For Pd (fcc), we want a Fermi velocity of 2.993 ×10⁵ m/s (within 0.007 ×10⁵ m/s) and ask which pressure gives it. Calculations with PBEsol+SOC in Elk were used to find out. For the crystal structures we relied on a previous relaxation done with PBEsol. The runs were limited to 0, 2, 4, 6 and 8 GPa, so no other settings were available to us.

The run at 0 GPa comes out at 2.923 ×10⁵ m/s. The value from the first run, at the extreme setting, was too low. With only one direction left to go, we moved on to 2 GPa. This run gave 2.957 ×10⁵ m/s.

Drawing a straight line through the last two results puts the target near 4.1 GPa, so we ran the closest available setting, 4 GPa, and got 2.990 ×10⁵ m/s. We stopped here, since this result is within the tolerance. In total the search took three runs.

Below is a table of all the runs mentioned above, kept in the order in which they were run.

| pressure (GPa) | mean Fermi velocity (×10⁵ m/s) |
|---|---|
| 0 | 2.923 |
| 2 | 2.957 |
| 4 | 2.990 |